Here we look for a crystal with an effective electron mass of 0.32 mₑ, within 0.01 mₑ, among 10 crystals that contain phosphorus. One candidate at a time is calculated with AM05 using SIESTA. These calculations start from structures that had already been relaxed with PBE.

The table below collects the band gap for all candidates, known from earlier calculations.

```
candidate	structure	band gap (eV)
B3SbAsP	P3m1	0.55
Al2Ga2AsP3	Amm2	1.37
Al4AsP3	Amm2	1.25
Al4As3P	P-43m	1.35
Al4Ga3As6P	Cm	1.27
Al4AsP3	P-43m	1.20
Al3B2As3P2	R3m	0.67
Ga4AsP3	Amm2	1.22
Al2Ga2AsP3	Pm	1.36
Al4SbAs2P	R3m	0.55
```

For crystals that contain phosphorus, earlier results show a common pattern: when the band gap is larger, the effective electron mass is mostly smaller. Let's use that to pick candidates.

As a first try, Al4As3P gives 0.30 mₑ.

This is too low, so a crystal with a smaller band gap is taken next: Al4Ga3As6P, with 1.27 eV. It gives 0.08 mₑ.

This time the rule of thumb did not hold: Al4Ga3As6P took us further from the target. Clearly the band gap is not the only factor, so we go on. Because the result is too low, we choose B3SbAsP, whose band gap of 0.55 eV is smaller. Its result is 0.33 mₑ.

That value is close enough to the target of 0.32 mₑ, and this crystal is the one the search was after. It took three runs.